### Biaxial strain in the (0001) plane needed for a given mean nearest-neighbour distance in GeSb2Te2Se2 (R-3m)

At what biaxial strain in the (0001) plane is the mean nearest-neighbour distance of GeSb2Te2Se2 (R-3m) equal to 2.8905 Å, within 0.0030 Å? LDA calculations in CP2K give the answer. Calculations can be done at -3, -1.5, 0, +1.5 and +3 % and at no other setting.

A run at 0 % yields 2.8756 Å. So far the result is too low. Because stretching a crystal usually moves its atoms apart, the search moves to +1.5 %, which gives 2.8909 Å. Close enough to the target. Search finished after two runs. Interpolation puts the exact value of 2.8905 Å at about +1.46 %.